**Choice of a crystal among crystals that contain oxygen by band gap**

A band gap of 1.541 eV, within 0.100 eV, is the target for a search among 10 crystals that contain oxygen. The calculations use PBEsol in Quantum ESPRESSO 7.5, one candidate after another. The table gives the formation energy of the candidates, known from earlier calculations.

```
candidate   structure  formation energy (eV/atom)
VRuO4            Cmmm                     -1.7744
Hf3SiO8          Pmmm                     -3.0421
AlRuBi2O6         R-3                     -1.5404
BaSrZr2O6        Imm2                     -3.3870
Sr2NiWO6        Fm-3m                     -2.3772
ScTi3O4          Cmmm                     -2.6163
ZrTiO4         Pmn2_1                     -3.1988
CaLi2GeO4       I-42m                     -2.3365
Ca3MnReO7        I4mm                     -2.3985
Ba3Nb2PbO9      P-3m1                     -2.7118
```

For crystals that contain oxygen, earlier results link a higher formation energy to a smaller band gap in most cases. The choice of the next candidate follows this trend.

1. The first candidate is ScTi3O4, with a band gap of 0.000 eV.
2. Too low, so the search moves to a lower formation energy. The choice is ZrTiO4, with -3.1988 eV/atom, which gives 3.343 eV.
3. A linear estimate from the last two results points to a formation energy of about -2.8848 eV/atom. The closest remaining candidate is Hf3SiO8, at -3.0421 eV/atom, which gives 1.531 eV.

Its result meets the target of 1.541 eV within the tolerance, and the search among the crystals ends.